# Screening crystals of space group I-42m for a target lattice parameter a

One of 8 crystals of space group I-42m is wanted with a lattice parameter a of 6.39 Å, within 0.04 Å. Candidates are calculated one at a time with PBE+D3(BJ), using the unnamed plane-wave code. The table below lists the mean atomic mass of each candidate, which is already known.

```
candidate  mean atomic mass (u)
MgBe3O4                    14.4
GeSn3S8                    57.1
ZrHf2SnO8                  57.9
ZnCd3Se4                   89.8
ZrSn3O8                    47.9
Zn3CdSe4                   78.1
Ge3SnS8                    49.4
ZrHf3O8                    62.9
```

Earlier results for crystals of space group I-42m offer a useful guide: among them, a higher mean atomic mass mostly goes with a larger lattice parameter a. That pattern shapes the choice of which candidate to try. The search starts with GeSn3S8, which gives 5.23 Å. Since the value is below the target, the search moves to a crystal with a higher mean atomic mass, namely ZnCd3Se4 (89.8 u), which gives 6.40 Å. This result is close enough to the target of 6.39 Å, which makes this crystal the one sought.